Calculations with PBE in VASP were used to find at which strain along [1-100] under uniaxial stress the uniaxial stress of Ga4InAs5 (R3m) came to 0.729 GPa, within 0.100 GPa. The available settings were limited to -1.6, -0.8, +0.8 and +1.6 %, and no runs were made at other values.

Starting at -0.8 %, the calculation returned -0.729 GPa. It was known that more stretching needs more tensile stress. As the value was too low, +0.8 % was chosen next, and it gave 0.717 GPa. This met the tolerance, and the search stopped after two runs.